Screening of chlorine-doped crystals that contain sulfur for a target substitution energy

Calculations with PBEsol in VASP were performed for one candidate at a time, to identify which of 12 chlorine-doped crystals that contain sulfur has a substitution energy of -0.32 eV within 0.07 eV.

The candidates and their distances to the site's neighbours, as obtained in earlier calculations, are as follows.

```
candidate,crystal structure,defect,mean distance to neighbours (Å)
MoS2,–,"Cl-doped, sheet, cell of 36 atoms",2.48
Al2CuS2O2,Imma,"Cl-doped, cell of 28 atoms",2.51
CrCuS2,R3m,"Cl-doped, cell of 28 atoms",2.40
Pb3SeS2,I4/mmm,"Cl-doped, cell of 30 atoms",3.13
Zn6TeSe3S2,Pm,"Cl-doped, cell of 24 atoms",2.58
Cs6ZnSnS6,Cm,"Cl-doped, cell of 28 atoms",2.84
Sc2Ge2S5,–,"Cl-doped, sheet, cell of 36 atoms",2.60
VAg3Se3S,R3m,"Cl-doped, cell of 32 atoms",2.62
LiGaS2,P-3m1,"Cl-doped, cell of 36 atoms",2.66
TaS2,–,"Cl-doped, sheet, cell of 36 atoms",2.66
Mg6TeSe3S2,P3m1,"Cl-doped, cell of 48 atoms",2.65
Zn3Al2S6,R3,"Cl-doped, cell of 33 atoms",2.39
```

Earlier results for chlorine-doped crystals that contain sulfur show that those with a larger distance to the site's neighbours mostly have a lower substitution energy. This trend guided the choice of candidates.

For Cl-doped VAg3Se3S, the first candidate, the calculated substitution energy is 0.22 eV.

The value lies above the target. Cl-doped LiGaS2, whose distance to the site's neighbours is larger at 2.66 Å, was calculated next and gives -0.22 eV.

Too high. Moving to a larger distance to the site's neighbours, the next candidate is Cl-doped Cs6ZnSnS6 (2.84 Å), which yields -0.16 eV.

Against the rule of thumb, Cl-doped Cs6ZnSnS6 lies further from the target. Other factors than the distance to the site's neighbours evidently matter. The search continues. Since the value exceeds the target, Cl-doped Pb3SeS2 was taken next because of its larger distance to the site's neighbours of 3.13 Å. The result is -0.28 eV.

Cl-doped Pb3SeS2 meets the target with -0.28 eV, after four runs.